**Finding a crystal with a wanted Debye temperature among crystals that contain gallium**

Using SIESTA with vdW-DF-C09, the Debye temperature is calculated for one candidate at a time, to find which of 13 crystals that contain gallium has a value of 418 K, within 10 K. The table below lists the mean nearest-neighbour distance of each candidate, taken from earlier calculations.

```
candidate,mean nearest-neighbour distance (Å)
AlGaSe5 (I-4),2.4892
LuGaO3 (cubic perovskite),2.0521
LiGaGe (half-Heusler),2.6026
Ga2InSbAs2 (P3m1),2.5681
GaInTe5 (I-4),2.7685
GaP (wurtzite),2.3747
GaAlAs2 (R3m),2.4714
GaAlSb2 (R3m),2.6722
GaBP2 (P3m1),2.0955
YGaO3 (cubic perovskite),2.0632
SrGa2P2 (P6_3/mmc),2.5709
GaBP2 (R3m),2.0870
LiMg2Ga (Heusler),2.8807
```

Earlier results for crystals that contain gallium show that those with a larger mean nearest-neighbour distance mostly have a lower value of the Debye temperature. This was used to guide the choice of candidates.

The first candidate is GaAlAs2, and its Debye temperature comes out as 349 K.

The result lies below the target, so GaP is tried next, as its mean nearest-neighbour distance is smaller (2.3747 Å). It gives 419 K.

This is within the tolerance of the target, so this crystal is the one that was looked for.